We look among 9 crystals that contain strontium for one with a formation energy of −2.699 eV/atom, within 0.100 eV/atom. The candidates are calculated one after the other with r2SCAN, using VASP. Previous calculations provide the mean nearest-neighbour distance of each candidate, and the table below gathers them together.

```
candidate            mean nearest-neighbour distance (Å)
Sr2HfTiO6 (P4/mmm)                                2.1380
Sr6GeO8 (Fm-3m)                                   2.2724
BaSrSb2O6 (Cm)                                    2.1514
Sr3SeS2 (P-3m1)                                   3.0512
SrBiAsS6 (P312)                                   2.4697
SrZrO3 (I4/mcm)                                   2.1982
BaSrTi2O6 (I4mm)                                  2.0937
Sr3Zr3In2C2 (P-4m2)                               2.5955
SrScSi4 (I-4m2)                                   2.5355
```

Among crystals that contain strontium, a larger mean nearest-neighbour distance has mostly gone together with a higher formation energy in earlier results, and this is used to choose among the candidates.

First, SrZrO3 is calculated, giving −3.635 eV/atom. The result is below the target. We therefore move to a larger mean nearest-neighbour distance and take SrBiAsS6 (2.4697 Å), which gives −0.375 eV/atom. The last two results, taken on a straight line, point to a mean nearest-neighbour distance of about 2.2762 Å. We therefore take Sr6GeO8, whose mean nearest-neighbour distance of 2.2724 Å is nearest, and obtain −2.764 eV/atom. The result fits the target, so this is the crystal in question. In all, three runs were made.